Target: a density of 15.70 g/cm³ ± 0.01 g/cm³ for Pt2Ru3 (I4/mmm), by adjusting the biaxial strain in the (001) plane. Calculations: SevenNet-l3i5, SevenNet. Runs are restricted to -0.8, 0, +0.8 and +1.6 %, and no other settings can be requested.

The search begins at +1.6 %, with a result of 15.50 g/cm³. Stretching a crystal usually lowers its density. With the value so far too low, the search continues at +0.8 %, which yields 15.56 g/cm³. From a linear estimate the target lies at about −1.07 %. Running at the nearest setting, −0.8 %, yields 15.70 g/cm³. That is close enough to the target of 15.70 g/cm³, and no further runs are needed.